Share of Sb replaced by Bi needed for a chosen Young's modulus in Li3Sb (Fm-3m)

We look for the share of Sb replaced by Bi at which Li3Sb (Fm-3m) has a Young's modulus of 55.5 GPa, within 0.4 GPa. The runs use PET-OMAD-S in UPET. Calculations exist for 0, 33.3, 66.7 and 100 % and for no other settings.

Starting at 100 % yields 46.7 GPa. The first run used an end setting and gave a value that was too low. Only settings on one side remain. The next is 66.7 %, which gives 49.4 GPa. Still short of the target. We go on to 33.3 %, which gives 52.2 GPa. The last step went the right way but not far enough. The next run, at 0 %, gives 55.2 GPa. The value is close enough. The search ends after four runs.